### Finding the pressure at which TiN (rock salt) reaches a wanted volume per atom

We look for the pressure at which TiN (rock salt) has a volume per atom of 9.318 Å³ (to within 0.010 Å³), using MEAM in LAMMPS. Runs can be performed at 0, 2.5, 5, 7.5 and 10 GPa, but not at any intermediate setting.

A first run at 0 GPa gives 9.609 Å³.

So far the value is too high. We know that pressure lowers the volume per atom, so the search continues with 2.5 GPa and obtains 9.530 Å³.

Fitting a straight line to the last two runs gives about 9.2 GPa. Running at 10 GPa, the nearest setting, yields 9.313 Å³.

The result falls within the tolerance, and no further runs are needed.